Matching a target density within a set of crystals of space group I-4

Using PET-MAD-S 1.6 in UPET, we work through 12 crystals of space group I-4, one at a time, in search of a density of 5.614 g/cm³ within 0.100 g/cm³. We start from the known mean atomic mass of the candidates, listed below.

| candidate | mean atomic mass (u) |
|---|---|
| AlIn2BN4 | 40 |
| KLaZrTiO6 | 41 |
| SiSnPb2Sb4 | 131 |
| KLi3H8N4 | 8 |
| Si4SnC5 | 29 |
| YTlGe2N4 | 62 |
| LiAl2AgSe4 | 61 |
| NaScW2O8 | 47 |
| MgAg2GeS4 | 55 |
| HfSi4C5 | 35 |
| Cu2ZnSnSe4 | 78 |
| YV2InO8 | 36 |

Earlier results for crystals of space group I-4 show that those with a higher mean atomic mass mostly have a higher density. This guides the choice of candidates.

1. Our first calculation, for SiSnPb2Sb4, gives a density of 7.759 g/cm³.
2. This is too high, so we turn to a crystal with a lower mean atomic mass: Cu2ZnSnSe4, with 78 u, which gives 5.614 g/cm³.

With this value within the tolerance, the search has found its crystal after two runs.